We look for the strain along [001] under uniaxial stress that brings the volume per atom of TiPd (Pmma) to 15.541 Å³, within 0.005 Å³, using MACE-MPA-0 calculations in MACE 0.3.16. Runs are possible only at the following settings: -1, -0.5, 0, +0.5 and +1 %.

The first run, at 0 %, gives 15.587 Å³. So far the value is too high, and stretching a crystal usually gives it more volume. Hence the next run uses -0.5 %. Result: 15.562 Å³. The last two runs give a linear estimate of about -0.92 %. At -1 %, the nearest available setting, the result is 15.539 Å³. The target 15.541 Å³ is met within the tolerance, and the search ends.